# Looking among crystals that contain gallium for a given band gap

We want to find, among 14 crystals that contain gallium, a crystal whose band gap is 0.571 eV, allowing 0.070 eV. The band gap is calculated for one candidate after another with vdW-DF-cx in VASP 6.6.1. The geometry of each crystal comes from an earlier relaxation with r2SCAN. Each candidate's mean atomic mass is known in advance. Here they are.

| candidate | structure | mean atomic mass (u) |
|---|---|---|
| GaN | rock salt | 41.87 |
| GaAuTe2 | C2/m | 130.47 |
| YGa3 | Cu3Au type | 74.52 |
| AlGa5As6 | Cm | 68.76 |
| Al3Ga2Sb5 | R3m | 82.92 |
| GaAlN2 | C2/m | 31.18 |
| GaIn3Cd2O8 | R-3m | 54.79 |
| Sc3Al2GaN6 | Amm2 | 28.55 |
| GaCd2AgSe4 | I-42m | 89.79 |
| Ga2PN | P4/mmm | 46.11 |
| GaInTe2 | R-3m | 109.94 |
| GaP | rock salt | 50.35 |
| Al4GaAs5 | Cm | 55.23 |
| GaPO4 | I-4 | 27.45 |

Earlier results for crystals that contain gallium show that those with a higher mean atomic mass mostly have a smaller band gap, and this guides the choice. Our first choice is GaAlN2. The result is 1.788 eV. The result exceeds the target. Next comes Al4GaAs5, with a higher mean atomic mass of 55.23 u, and it gives 1.394 eV. Treating the last two results as lying on a straight line, we expect the target near a mean atomic mass of 105.47 u. We take GaInTe2, whose mean atomic mass of 109.94 u is closest, and get 0.000 eV. A straight line through the last two results puts the target at a mean atomic mass of about 87.53 u. Of the remaining candidates, GaCd2AgSe4 comes nearest (89.79 u), and it gives 0.334 eV. The straight line through the two most recent results meets the target at a mean atomic mass near 75.49 u. So YGa3 is next, at 74.52 u, and it gives 0.000 eV. YGa3 did not behave as the rule of thumb predicts, since its result moved away from the target. So the mean atomic mass is not everything, and we continue. We are below the target, so we move to a lower mean atomic mass and take AlGa5As6 (68.76 u). The result is 0.565 eV. That matches the target of 0.571 eV, so this crystal is the one sought.